Using PET-OMat-S in UPET 0.3.1, we calculate the maximum zone-centre phonon frequency without LO shift of one candidate after another from 11 crystals of four elements until one comes within 20 cm⁻¹ of 123 cm⁻¹.

For each candidate, the bulk modulus is already known from previous calculations. These values are collected below.

\begin{tabular}{lr}
\hline
candidate & bulk modulus (GPa) \\
\hline
HfCo6SiGe5 (P6mm) & 176.9 \\
VCo2MoSi2 (Pmn2\_1) & 218.7 \\
Ti2Ta2Al5Ni (P4mm) & 133.5 \\
Cd5Hg3Se4S4 (R3m) & 46.8 \\
HfNb2CrC4 (R3m) & 248.5 \\
Ga2InAsP2 (P3m1) & 63.6 \\
K3BaSe2Br (P4/mmm) & 20.2 \\
Fe3CoNi5Pt3 (Pmmm) & 171.5 \\
LaMgBN (P4/nmm) & 89.4 \\
Mg2HgSe2S (I-4m2) & 46.7 \\
MgZn5Te3Se3 (P3m1) & 45.0 \\
\hline
\end{tabular}

The choice is guided by earlier results for crystals of four elements, in which those with a higher bulk modulus mostly have a higher maximum zone-centre phonon frequency without LO shift as well.

The first candidate is Ga2InAsP2, whose maximum zone-centre phonon frequency without LO shift comes out as 348 cm⁻¹. The result is above the target. We therefore move to a lower bulk modulus and take K3BaSe2Br (20.2 GPa), which gives 125 cm⁻¹. The result fits the target, so this is the crystal in question. In all, two runs were made.